The question addressed here is the biaxial strain in the (0001) plane needed for the elastic constant C33 of SiGe (P-3m1) to reach 166 GPa within 1 GPa. It is answered by PBEsol calculations run in Quantum ESPRESSO. Calculations are available only at 0, +1, +2 and +3 %.

The first run, at 0 %, gives 186 GPa. A value that is too high at the extreme setting of the range leaves only one direction open. The search continued with +1 % and obtained 180 GPa. A linear estimate from the last two runs places the target near +3.3 %. The closest setting that can be used is +3 %, and it yields 166 GPa. The result is close enough to 166 GPa to lie within the tolerance, so the search stops here.